The mean nearest-neighbour distance of HfTi3Si6Ge2 (P2) depends on the pressure. Target: 2.566 Å, tolerance 0.003 Å. Each run is a PBE calculation in VASP 6.6.1. The calculations cover 0, 3, 6 and 12 GPa. No other settings are available.

Start at 0 GPa. Result: 2.596 Å. Current result: too high. From physics, pressure usually brings the atoms closer together. So the search moves to 3 GPa. Result: 2.580 Å.

A straight line through the last two runs reaches the target at about 5.6 GPa. The nearest available setting is 6 GPa. It gives 2.565 Å. The target was 2.566 Å. This result is within the tolerance, so the search stops.